Here the question is which of 10 crystals that contain molybdenum gives a maximum zone-centre phonon frequency without LO shift of 548.36 cm⁻¹. A deviation of 20.00 cm⁻¹ is allowed. The maximum zone-centre phonon frequency without LO shift is calculated candidate by candidate, using SevenNet-0 in SevenNet 0.13.0.

The table below shows the mean nearest-neighbour distance for each candidate. These values come from earlier calculations.

```
candidate  structure  mean nearest-neighbour distance (Å)
CuPtMo2         Pmm2                                 2.65
CrW2Mo5N8         Pm                                 2.13
MoAsP             Cm                                 2.44
CrMoN2          Pmm2                                 2.07
Zr2V2WMo        C2/m                                 2.79
FeCo2MoP2      P-62m                                 2.24
Cr2Mo4CN5       P3m1                                 2.13
TiNiWMo        F-43m                                 2.67
HfMo2N3         Immm                                 2.15
NiMo         WC type                                 2.65
```

For crystals that contain molybdenum, earlier results link two properties. When the mean nearest-neighbour distance is larger, the maximum zone-centre phonon frequency without LO shift is mostly lower. The search follows this trend.

CuPtMo2 is calculated first. The result is 198.03 cm⁻¹.

The result is below the target. A crystal with a smaller mean nearest-neighbour distance is needed. CrW2Mo5N8 has a mean nearest-neighbour distance of 2.13 Å, and it gives 573.62 cm⁻¹.

Draw a straight line through the last two results. It reaches the target near a mean nearest-neighbour distance of 2.16 Å. The closest remaining candidate is HfMo2N3, with 2.15 Å. Its result is 542.01 cm⁻¹.

That is close enough to 548.36 cm⁻¹. So this crystal is the answer. It took three runs.